Target volume per atom: a search over crystals of space group P4/mmm

Which of 9 crystals of space group P4/mmm has a volume per atom of 21.89 Å³, within 0.60 Å³? We compute the volume per atom one candidate at a time with PBE in VASP.

Each candidate with its known mean atomic mass:

| candidate | mean atomic mass (u) |
|---|---|
| Sn3TeO2 | 86 |
| ZrH4 | 19 |
| Hf2H5 | 52 |
| TaSe2F | 89 |
| Mg2Ge2N | 42 |
| YAl2N3 | 31 |
| Al3H | 20 |
| PbHO2 | 60 |
| Ru3B2 | 65 |

Following earlier results for crystals of space group P4/mmm, in which a higher mean atomic mass mostly came with a larger volume per atom, the choice is made accordingly. The first candidate is YAl2N3, with a volume per atom of 12.26 Å³. Below the target, hence Ru3B2 next, whose mean atomic mass of 65 u is higher. Result: 13.31 Å³. Since the value is too low, we pick TaSe2F with its higher mean atomic mass (89 u) and obtain 25.65 Å³. From a straight line through the last two points, the mean atomic mass should be near 82 u. We choose Sn3TeO2, with 86 u, and obtain 21.84 Å³. That matches 21.89 Å³ within tolerance, and this crystal is the one looked for, found after four runs.